### Screening crystals that contain indium for a target band gap

To find a crystal among 11 crystals that contain indium whose band gap equals 1.46 eV within 0.09 eV, we calculated the band gap candidate by candidate using vdW-DF-cx in SIESTA. The structures entering the calculations were taken from an earlier relaxation with PBEsol. As a guide to the search, the table below lists the mean atomic mass of each candidate, which is already known.

| candidate | mean atomic mass (u) |
|---|---|
| InAlN2 (P3m1) | 42.45 |
| In4As2PN (R3m) | 81.76 |
| InAg (WC type) | 111.34 |
| Y2AlIn2N5 (R-3m) | 50.45 |
| Al2GaInP4 (Cm) | 45.30 |
| Ga4InSb4P (R3m) | 91.17 |
| InAsO4 (P3_121) | 42.29 |
| Al4GaInN6 (Cm) | 31.38 |
| ScInN2 (C2/m) | 46.95 |
| In4CuAu (I422) | 119.97 |
| InPt5P (P4/mmm) | 160.17 |

For crystals that contain indium, a higher mean atomic mass has mostly been found alongside a smaller band gap in earlier results, which informed the order in which candidates were examined.

The search started with InPt5P, whose band gap comes out as 0.00 eV.

This is below the target, so we turned to a crystal with a lower mean atomic mass, namely Ga4InSb4P (91.17 u), which gives 0.00 eV.

As the value lies below the target, the search continued with Al4GaInN6, which has a lower mean atomic mass of 31.38 u and gives 2.58 eV.

A straight line through the last two results puts the target at a mean atomic mass of about 57.34 u. Of the candidates left, Y2AlIn2N5 comes nearest, with 50.45 u. It gives 1.36 eV.

A straight line through the last two results puts the target at a mean atomic mass of about 48.89 u. Of those left, ScInN2 comes nearest (46.95 u), and it gives 1.46 eV.

This crystal is therefore the one sought, and the search ended after five runs.